The task is to find which of 11 crystals of space group F-43m that contain oxygen has an elastic constant C12 of 65.35 GPa, within 4.00 GPa. The elastic constant C12 is calculated with MACE-MPA-0+D3(BJ) in MACE, one candidate at a time. Earlier calculations give the volume per atom of every candidate. These values are collected in the following table.

```json
[
  {"candidate": "MgSc4ZnO8", "volume per atom (Å³)": 11.995},
  {"candidate": "SiGeO4", "volume per atom (Å³)": 19.063},
  {"candidate": "Mg4SiSnO8", "volume per atom (Å³)": 10.573},
  {"candidate": "ZnWO4", "volume per atom (Å³)": 26.982},
  {"candidate": "ZnGa4CdO8", "volume per atom (Å³)": 11.140},
  {"candidate": "Zn4SiSnO8", "volume per atom (Å³)": 10.923},
  {"candidate": "ZnIn4CdO8", "volume per atom (Å³)": 13.593},
  {"candidate": "ZrSiO4", "volume per atom (Å³)": 23.977},
  {"candidate": "Sc4ZnCdO8", "volume per atom (Å³)": 12.508},
  {"candidate": "ZnAl4CdO8", "volume per atom (Å³)": 10.066},
  {"candidate": "SiCO4", "volume per atom (Å³)": 13.386}
]
```

For crystals of space group F-43m that contain oxygen, previous results indicate that the volume per atom and the elastic constant C12 tend to move in opposite directions, those with a larger volume per atom mostly having a lower elastic constant C12. We use this to pick candidates.

Starting with ZnAl4CdO8, we find an elastic constant C12 of 159.10 GPa. The result lies above the target. We therefore turn to a crystal with a larger volume per atom, namely ZnWO4 (26.982 Å³), and obtain 57.80 GPa. A linear estimate from the last two results places the target near a volume per atom of 25.721 Å³. The closest candidate left is ZrSiO4, with 23.977 Å³. It yields 93.36 GPa. After three runs, the search stops here with nothing found. Read together with the rule that guided the choice of candidates, the results place the volume per atom of the wanted crystal between 23.977 Å³ and 26.982 Å³. No candidate that remains untried has a volume per atom in that interval, and the nearest value obtained was 57.80 GPa, for ZnWO4.